Finding the strain along [010] under uniaxial stress at which SrHgPBr (Pmm2) has a given band gap

The task is to find the strain along [010] under uniaxial stress at which SrHgPBr (Pmm2) has a band gap of 0.334 eV. A deviation of 0.004 eV is allowed. Each run is a calculation with revPBE+D3(BJ), done in CP2K. A calculation is possible at -2, -1, 0, +1 and +2 %, but at no other setting.

First, a run at 0 %. This gives 0.353 eV. The value exceeds the target. A second point is needed to see the trend. At +1 % we get 0.377 eV. Fit a straight line to the last two points. The target falls at about -0.8 %. So the next run is at -1 %. It gives 0.334 eV. This value is close enough to the target of 0.334 eV. The search stops here.